Using LDA in SIESTA, the band gap is calculated candidate by candidate until one of the 10 crystals of space group I-4m2 comes within 0.05 eV of 1.34 eV. For the crystal structures, a prior relaxation with PBE was used. Already available for all candidates is the mean atomic mass, given in this table.

```
candidate   mean atomic mass (u)
Sc2InBN4                      34
ZrSi2GeO8                     29
ZnHg2Te2Se                   133
Si4GeC5                       25
GaIn2N3                       57
GaIn2As3                      87
HfCoNiSi2                     70
GaIn2Sb3                     111
GaIn2P3                       65
ZrTiSi2O8                     27
```

Within crystals of space group I-4m2, earlier results point to a smaller band gap for those with a higher mean atomic mass, in most cases. This serves as a guide in the search. A first calculation for HfCoNiSi2 yields a band gap of 0.00 eV. Since the value is below the target, a candidate with a lower mean atomic mass is chosen: Si4GeC5, at 25 u. Its result is 1.34 eV. That makes it the crystal sought, and the search stops after two runs.